**The minimum direct gap of crystals that contain sulfur: a search for a target value**

Which of 10 crystals that contain sulfur has a minimum direct gap of 0.81 eV, within 0.10 eV? To find out, the minimum direct gap is calculated for one candidate at a time with LAK in VASP. It should be kept in mind that the geometries come from a prior relaxation with r2SCAN.

We already have the mean atomic mass for all candidates, and it is listed below.

```
candidate          mean atomic mass (u)
MgCdS2 (R-3m)                      50.2
TiPbSO2 (P4/mmm)                   63.8
GaAg2BiS4 (I-42m)                  77.8
CuAgS (Cmcm)                       67.8
Mg3Se2S (P-3m1)                    43.8
AgGaS2 (Pmn2_1)                    60.4
ZrP2S6 (Fdd2)                      38.4
HfTi2Pb3S9 (Cmmm)                  79.0
MgZnCd2S4 (R3m)                    55.3
RbYS2 (R-3m)                       59.6
```

Among crystals that contain sulfur, a higher mean atomic mass has mostly gone together with a smaller minimum direct gap in earlier results, and the search uses this to decide which candidate to try.

The search begins with RbYS2, which yields 3.56 eV.

Being above the target, the result points toward a higher mean atomic mass, so we calculate HfTi2Pb3S9 (79.0 u) and find 0.77 eV.

With that, the search is over, since this crystal matches the target within the tolerance after two runs.